# Tuning the strain normal to the plane of CaCuP (P6_3/mmc) by biaxial strain in the (0001) plane

I sought the biaxial strain in the (0001) plane at which the strain normal to the plane of CaCuP (P6_3/mmc) comes to -0.561 % with a tolerance of 0.100 %, running r2SCAN calculations in VASP 6.6.1 at several settings. Calculations are available only at the following settings: -1.5, -0.75, +0.75 and +1.5 %.

I started the search at -1.5 %, where the value comes out as 1.102 %. The search has so far produced a value that is too high. As a crystal that is stretched in a plane usually gets thinner across it, the setting to try next is +0.75 %. Its result is -0.546 %. With this result inside the tolerance, no further runs are needed. The search took two runs.